The task is to find, among 15 crystals of space group Cmcm, a crystal with a band gap of 2.40 eV, give or take 0.20 eV. Calculations with PBE, carried out in CP2K, are made for one candidate after another. The structures used here were not relaxed with the same method but had been relaxed beforehand with PBEsol. For each candidate, the mean atomic mass is known in advance, as shown in the following table.

| candidate | mean atomic mass (u) |
|---|---|
| WC | 97.9 |
| Y3NbO7 | 42.9 |
| Li2SO4 | 15.7 |
| HfSi2 | 78.2 |
| SrBiClO2 | 72.8 |
| MgMoO4 | 30.7 |
| MgZr2O5 | 35.8 |
| SrBiBrO2 | 81.7 |
| AgBF4 | 32.4 |
| Hf3Co2Ge3 | 108.9 |
| ZrSi2 | 49.1 |
| Li2TeO4 | 29.4 |
| SrBiIO2 | 91.1 |
| ZrGe2 | 78.8 |
| Nb3N5 | 43.6 |

Among crystals of space group Cmcm, a higher mean atomic mass has mostly gone together with a smaller band gap in earlier results, and the search uses this to decide which candidate to try.

1. The search begins with Li2SO4, which yields 6.26 eV.
2. That result is too high, so a crystal with a higher mean atomic mass comes next: HfSi2, whose mean atomic mass is 78.2 u. It gives 0.00 eV.
3. Drawing a straight line through the two latest results, we expect the target near a mean atomic mass of 54.2 u. The closest remaining candidate is ZrSi2 (49.1 u), which yields 0.00 eV.
4. Because the last value is too low, the next candidate should have a lower mean atomic mass. Li2TeO4, at 29.4 u, is chosen and yields 2.30 eV.

Li2TeO4 meets the target with 2.30 eV, after four runs in all.